## Identifying a crystal with the required work function among films that contain silicon

Calculations with r2SCAN in VASP 6.6.1 are carried out on 9 films that contain silicon, one at a time, to find one with a work function of 4.701 eV, within 0.030 eV.

For all candidates, the mean nearest-neighbour distance has already been calculated. The values are collected below.

| candidate | crystal structure | film | mean nearest-neighbour distance (Å) |
|---|---|---|---|
| W2MoSi6(100) | Fmmm | 6.8 Å | 2.535 |
| TiNbSi4(001) | C2/m | 21.5 Å | 2.484 |
| PtIrSiGe(010) | Pmn2_1 | 11.0 Å | 2.440 |
| Mg2Cu3Si(10-10) | P6_3/mmc | 8.6 Å | 2.520 |
| TiTa2Si3Ge3(001) | C2 | 20.0 Å | 2.595 |
| TiNbSi3Ge(100) | C2 | 8.4 Å | 2.543 |
| CoNiSi2(001) | P2_1 | 4.4 Å | 2.264 |
| ZrSiS(100) | P4/nmm | 12.4 Å | 2.571 |
| CoSi2(111) | fluorite | 12.3 Å | 2.281 |

In earlier results for films that contain silicon, those with a larger mean nearest-neighbour distance have mostly shown a smaller work function. The search makes use of this relation when selecting candidates.

Starting with PtIrSiGe(010), the result obtained is 4.867 eV. This is too high, so a crystal with a larger mean nearest-neighbour distance is chosen next: Mg2Cu3Si(10-10), with a mean nearest-neighbour distance of 2.520 Å. It gives 3.978 eV. Fitting a straight line to the last two points gives a mean nearest-neighbour distance of roughly 2.455 Å for the target. Among the candidates left, TiNbSi4(001), with 2.484 Å, is closest. Its result is 4.429 eV. No candidate remains to be evaluated within the expected interval. The results obtained and the selection rule place the mean nearest-neighbour distance of the wanted crystal between 2.440 Å and 2.484 Å, and no untried candidate lies there. The nearest value found was 4.867 eV, for PtIrSiGe(010).